Here we search for the biaxial strain in the (0001) plane that gives ZnSe (wurtzite) a density of 5.229 g/cm³, to within 0.010 g/cm³. The calculations are done with PBE, using SIESTA. To answer this, we work with a short list of settings: -2, -1, 0, +1 and +2 %. No other settings can be used for the runs.

The search starts at 0 %, where the result is 5.098 g/cm³. Let us use what we know from physics. The current value is too low, and stretching a crystal usually lowers its density. That points us toward −1 %, and the calculation gives 5.165 g/cm³. A linear estimate from the last two runs puts the target at about −2.0 %. The nearest setting we can use is −2 %, which gives 5.233 g/cm³. This is within the tolerance, so we stop. In total the search needed three runs.

To keep track of the steps, all runs are collected here in the order they were carried out.

```
strain (%)	density (g/cm³)
0	5.098
-1	5.165
-2	5.233
```